A search was made for the share of Ag replaced by Na at which the band gap of LiAgS (half-Heusler) equals 1.481 eV to within 0.100 eV, using r2SCAN as implemented in GPAW 26.7.0. All calculations start from geometries that had been relaxed with PBE. Only the settings 0, 25, 50, 75 and 100 % can be examined, as the runs are restricted to these values.

Starting at 0 %, the calculation gives 0.889 eV. With the first run placed at one end of the range of settings and its result too low, the remaining candidates all lay on one side, and the following run, at 25 %, gave 1.469 eV. That result falls within the tolerance, which brought the search to an end.